Which pressure gives MnCoAs2 (Pmn2_1) a density of states near the Fermi level of 0.396 states/eV per atom, within 0.020 states/eV per atom, is determined here by calculations with LAK in VASP. Before these calculations, the structures were relaxed with another method, PBE. Runs could be performed at 0, 4, 8 and 12 GPa and at no other settings.

The first run, at 4 GPa, gives 0.320 states/eV per atom.

A second run at 12 GPa is needed, because the value is too low and one run does not reveal which way to move. It gives 0.660 states/eV per atom.

Since the results at 4 GPa and 12 GPa bracket the target, 8 GPa, which lies between them, comes next and gives 0.391 states/eV per atom.

Since this is within the tolerance of the target value, the search was complete after three runs.

Interpolating between the runs places the exact value of 0.396 states/eV per atom at about 8.07 GPa.